We want to know at which biaxial strain in the (110) plane the volume per atom of FeCo6Pt (P4/mmm) comes to 11.05 Å³, give or take 0.02 Å³. The calculations were done with PBEsol in GPAW. I should say that runs are possible at -1.5, -0.75, 0, +0.75 and +1.5 % and at nothing in between.

The first setting tried was 0 %, and it gave 11.27 Å³. The value so far is too high. Since stretching a crystal usually gives it more volume, the next setting belongs on the side that corrects this, so I tried −0.75 %, which gives 11.16 Å³.

A straight line through the last two runs reaches the target at about −1.50 %. The nearest setting available is −1.5 %, which gave 11.06 Å³. With 11.06 Å³ at −1.5 %, the target is met. In all, this took three runs.

I have collected all of these runs in the table below, kept in the order in which they were made.

\begin{tabular}{lr}
\hline
strain (\%) & volume per atom (Å³) \\
\hline
0 & 11.27 \\
-0.75 & 11.16 \\
-1.5 & 11.06 \\
\hline
\end{tabular}